# Tuning the volume per atom of Nb2PtIrMo4 (Pm) by strain along [010] under uniaxial stress

We want the strain along [010] under uniaxial stress at which Nb2PtIrMo4 (Pm) has a volume per atom of 15.800 Å³, to within 0.010 Å³. To find it we run PET-OMAD-S in UPET 0.3.1 at several settings. Calculations can be done at -1.6, -0.8, 0, +0.8 and +1.6 %, and at no other setting.

Starting point: 0 %, which gives 15.686 Å³. The value so far is too low. Since stretching a crystal usually gives it more volume, the next setting to try is +0.8 %, which gives 15.742 Å³. Drawing a straight line through the last two points puts the target near +1.63 %. So we go to +1.6 %, which gives 15.800 Å³. This is within the tolerance, and the search is complete after three runs.